# Target density for Co5Cu (P-62m): search over strain along [1-100] under uniaxial stress

The strain along [1-100] under uniaxial stress is sought at which Co5Cu (P-62m) has a density of 9.40 g/cm³, to within 0.01 g/cm³. The density is calculated with PBEsol using VASP. Runs can be performed at 0, +1.2, +2.4 and +3.6 %, and at no other setting.

The search starts at 0 %, with a result of 9.45 g/cm³. It is known that stretching a crystal usually lowers its density. As the value was too high, the search moved to +2.4 %, and the result was 9.36 g/cm³.

The linear estimate from the last two runs is about +1.3 %. The run is made at +1.2 %, the nearest available setting, and gives 9.40 g/cm³. The result agrees with the target of 9.40 g/cm³ within the tolerance, so no further runs were made.